The biaxial strain in the (001) plane is varied until the minimum direct gap of Si2Ge3SnN8 (Imm2), calculated with PBEsol in GPAW 26.7.0, lies within 0.02 eV of 2.42 eV. The choice is limited to -2, -1, 0, +1 and +2 %, since runs are possible only there.

Starting at 0 %, the value is 2.22 eV. The value is too low. With one run the direction is unknown, so a second is made at +2 %, giving 1.92 eV. A straight line through the last two runs reaches the target at about -1.3 %. The nearest available setting, -1 %, gives 2.37 eV. Continuing in the same direction, a run at -2 % gives 2.42 eV. This meets the target of 2.42 eV within the tolerance after four runs.